Finding a crystal with a set electron affinity among films that contain aluminium

Out of 8 films that contain aluminium, we wanted the one whose electron affinity is 4.67 eV, give or take 0.04 eV. Each candidate was calculated in turn with PBE, using Quantum ESPRESSO.

Earlier calculations give the band gap for every candidate, listed here:

```
candidate,crystal structure,film,band gap (eV)
AlGaInAs3(11-20),P3m1,8.3 Å,1.193
Al2GaIn2Sb5(11-20),R3m,4.5 Å,1.165
AlAs(110),zinc blende,4.1 Å,1.938
MgAl2N2(11-20),R-3m,9.1 Å,0.829
Al2GaP2N(100),I-4m2,5.5 Å,0.188
Al2GaP3(100),I-4m2,7.8 Å,1.380
HfAl2PbO6(11-20),P-3m1,3.5 Å,2.670
Al4N3F3(100),C2,12.3 Å,1.538
```

Among films that contain aluminium, a larger band gap has mostly gone with a smaller electron affinity in earlier results. I used that to guide the choice.

1. I started with Al4N3F3(100), which gives 3.20 eV.
2. Since the value falls short, the next candidate is Al2GaP2N(100), whose band gap of 0.188 eV is smaller. The result is 4.67 eV.

This crystal is the answer, since its result is within the tolerance of the target.